Screening crystals that contain arsenic by mean nearest-neighbour distance

The question is which of 10 crystals that contain arsenic reaches a mean nearest-neighbour distance of 2.51 Å, within 0.02 Å. I compute the candidates one by one with PBEsol in VASP.

Below, the candidates are listed with their known mean atomic mass.

| candidate | mean atomic mass (u) |
|---|---|
| MnGaFeAs (P2_1) | 63.86 |
| CuAsSe2 (P-4m2) | 74.10 |
| In2B2AsP3 (Pmm2) | 52.39 |
| Ga2In2SbAs3 (Pm) | 89.45 |
| Cd3BiAs (Cmme) | 124.23 |
| Ga2InAs3 (C222_1) | 79.84 |
| AlIn3As4 (P3m1) | 83.89 |
| Al4InAs2P3 (Imm2) | 46.55 |
| AlInAsN3 (P2_1) | 43.12 |
| In3Sb2As (Cmc2_1) | 110.48 |

My choice was guided by earlier results for crystals that contain arsenic. In these, a higher mean atomic mass mostly comes with a larger mean nearest-neighbour distance.

Starting with Al4InAs2P3, I obtain a mean nearest-neighbour distance of 2.41 Å. The result is too low. I move to a higher mean atomic mass and try In2B2AsP3 (52.39 u), which gives 2.17 Å. Contrary to the rule of thumb, In2B2AsP3 took the value further from the target. The mean atomic mass clearly does not decide everything, and I go on. To bring the value up, I pick Ga2In2SbAs3, with a higher mean atomic mass (89.45 u), and get 2.52 Å. So this crystal is the one I was looking for, found after three runs.